To find the biaxial strain in the (100) plane at which the minimum direct gap of NaLiMg2F6 (Amm2) comes to 7.24 eV within 0.02 eV, we ran WC calculations in GPAW. All calculations started from structures that had been relaxed with r2SCAN. Runs were only possible at -2, -1, 0, +1 and +2 %.

The search began at +2 %. The result was 6.89 eV.

After the first run at the end of the range gave too low a value, the only settings left were on one side of it. We ran 0 % next. The result was 7.12 eV.

The last two runs, joined by a straight line, pointed to about -1.0 %. The next run was at -1 %, the nearest available setting, and gave 7.24 eV.

That result met the target of 7.24 eV, and no further runs were made.

Below, the runs described so far are listed in the order they were carried out.

```
strain (%)  minimum direct gap (eV)
2                              6.89
0                              7.12
-1                             7.24
```